There are 11 crystals that contain zirconium. We need one with an elastic constant C13 of 104.5 GPa within 6.0 GPa. Each candidate is run separately with LDA in Quantum ESPRESSO. Earlier runs already give the volume per atom for all candidates. See the table.

```
candidate  structure  volume per atom (Å³)
ZrAu2         I4/mmm                  17.8
BaZrO3        I4/mcm                  14.3
ZrGe2SnO6     P4/mmm                  12.9
ZrCO4       I4_1/amd                   9.1
ZrGeO4         I-4m2                  12.2
ZrHfSe4        P-3m1                  23.4
ZrB2          P6/mmm                   9.9
ZrSeS           P3m1                  22.3
ZrSiO4      I4_1/amd                  10.7
Zr2CN         P4/mmm                  12.0
ZrH2          I4/mmm                   8.8
```

In earlier results for crystals that contain zirconium, volume per atom and elastic constant C13 mostly move in opposite directions. A larger volume per atom points to a lower elastic constant C13. The next candidate is picked on that basis.

We start with Zr2CN. Result: 112.7 GPa. Too high, so we look for a larger volume per atom. ZrGeO4 has 12.2 Å³. It gives 145.4 GPa. ZrGeO4 breaks the rule of thumb. Its result is further from the target, so the volume per atom alone is not enough. The search continues. Since the result is too high, the next candidate has a larger volume per atom. This is BaZrO3, at 14.3 Å³, and it gives 102.8 GPa. This is the crystal in question, and the search is done.